Screening crystals of three elements by formation energy

Using r2SCAN in VASP 6.6.1, we search 9 crystals of three elements for one with a formation energy of −0.4976 eV/atom, allowing a deviation of 0.0600 eV/atom. Candidates are calculated one at a time. From earlier calculations, the candidates have the following values of mean nearest-neighbour distance.

| candidate | structure | mean nearest-neighbour distance (Å) |
|---|---|---|
| LiAsSe2 | R3m | 2.7233 |
| TaNO | C2/m | 1.9471 |
| CdSnO3 | Cm | 2.0894 |
| BaAgBi | P6_3/mmc | 3.1518 |
| Ta3Nb3W2 | Pmmm | 2.8185 |
| Sn2TeS3 | C2 | 2.4731 |
| Ti2TaW3 | P3m1 | 2.7411 |
| TlCuS2 | P-4m2 | 2.3762 |
| InPS4 | I-4 | 2.1195 |

For crystals of three elements, a larger mean nearest-neighbour distance has mostly gone together with a higher formation energy in earlier results, and this helps us decide which candidate to try.

First, we calculate Ta3Nb3W2. The result is −0.0144 eV/atom. That is too high. Moving to a smaller mean nearest-neighbour distance, we take TlCuS2, whose mean nearest-neighbour distance is 2.3762 Å. Its result is −0.3208 eV/atom. From a linear estimate, a mean nearest-neighbour distance of about 2.1210 Å should hit the target. Of the remaining crystals, InPS4 is closest at 2.1195 Å, and its result is −0.5143 eV/atom. This result meets the tolerance, so this crystal is the one we wanted.